## Screening films that contain phosphorus for a target ionisation energy

My aim is a crystal among 12 films that contain phosphorus with an ionisation energy of 5.198 eV, give or take 0.040 eV. I run r2SCAN calculations in the unnamed code for one candidate after another.

I start from earlier calculations, which give the band gap for every candidate:

<table>
<tr><th>candidate</th><th>crystal structure</th><th>film</th><th>band gap (eV)</th></tr>
<tr><td>GaAlP2(11-20)</td><td>P3m1</td><td>5.8 Å</td><td>1.48</td></tr>
<tr><td>Ga3Sb2P(010)</td><td>Imm2</td><td>12.5 Å</td><td>0.51</td></tr>
<tr><td>AlGa2P3(010)</td><td>–</td><td>12 Å, P at the surface</td><td>1.51</td></tr>
<tr><td>Al3In2P5(100)</td><td>Imm2</td><td>8.0 Å</td><td>1.88</td></tr>
<tr><td>AlSiP3(001)</td><td>Pnma</td><td>12.1 Å</td><td>0.66</td></tr>
<tr><td>Ga5AsP3N(100)</td><td>Imm2</td><td>3.8 Å</td><td>0.93</td></tr>
<tr><td>Al2Ga3SbP4(11-20)</td><td>R3m</td><td>3.9 Å</td><td>2.15</td></tr>
<tr><td>Nb2AsP(010)</td><td>Imm2</td><td>3.4 Å</td><td>0.17</td></tr>
<tr><td>Al3GaP2N2(11-20)</td><td>P3m1</td><td>7.0 Å</td><td>1.83</td></tr>
<tr><td>Ba2Sr2P2O(100)</td><td>I4/mmm</td><td>9.6 Å</td><td>0.94</td></tr>
<tr><td>In2PN(11-20)</td><td>P3m1</td><td>9.7 Å</td><td>0.47</td></tr>
<tr><td>Al4SbAsP2(11-20)</td><td>R3m</td><td>8.1 Å</td><td>1.23</td></tr>
</table>

To choose the next candidate, I relied on earlier results for films that contain phosphorus: in these, a larger band gap mostly comes with a higher ionisation energy.

1. First I calculated Nb2AsP(010), and the ionisation energy is 4.954 eV.
2. Since the result is too low, I moved to In2PN(11-20), whose band gap is larger at 0.47 eV. The result is 5.195 eV.

This is the crystal I was looking for, so the search ends after two runs.